The question is which of 13 crystals that contain germanium reaches a bulk modulus of 90.7 GPa, to within 6.0 GPa. Each candidate is calculated in turn using PET-OMAD-S in UPET 0.3.1.

Values of volume per atom from earlier calculations are collected for all candidates in the following table.

```json
[
  {"candidate": "Pt8Si3Ge", "structure": "P2/m", "volume per atom (Å³)": 15.6},
  {"candidate": "SiGe9Sn2", "structure": "Cm", "volume per atom (Å³)": 24.3},
  {"candidate": "PdPtSiGe", "structure": "Pc", "volume per atom (Å³)": 15.4},
  {"candidate": "Cu2HgGeTeSeS2", "structure": "Cm", "volume per atom (Å³)": 22.2},
  {"candidate": "Si2Ge2SnC", "structure": "Imm2", "volume per atom (Å³)": 19.0},
  {"candidate": "Ge4Sn2Pb3C", "structure": "Imm2", "volume per atom (Å³)": 27.4},
  {"candidate": "Ge9Sn", "structure": "R3m", "volume per atom (Å³)": 24.0},
  {"candidate": "W2SiGe3", "structure": "Amm2", "volume per atom (Å³)": 14.5},
  {"candidate": "Ge3Sn", "structure": "Fmm2", "volume per atom (Å³)": 27.1},
  {"candidate": "GeC", "structure": "rock salt", "volume per atom (Å³)": 10.2},
  {"candidate": "GeSn2C", "structure": "R3m", "volume per atom (Å³)": 21.6},
  {"candidate": "Hf3Si5Ge4C4", "structure": "Pm", "volume per atom (Å³)": 14.6},
  {"candidate": "CaNi2Ge2", "structure": "I4/mmm", "volume per atom (Å³)": 16.1}
]
```

Among crystals that contain germanium, a larger volume per atom has mostly come with a lower bulk modulus in earlier results. The search used this to decide which candidate to try. For the first candidate, PdPtSiGe, the result is 156.1 GPa. Too high, so a crystal with a larger volume per atom is tried: GeSn2C, at 21.6 Å³, which gives 73.3 GPa. The last two results give a linear estimate of about 20.3 Å³ for the volume per atom. Among the candidates left, Si2Ge2SnC is closest with 19.0 Å³, and its result is 90.6 GPa. The result matches the target of 90.7 GPa within the tolerance, so this crystal is the one sought.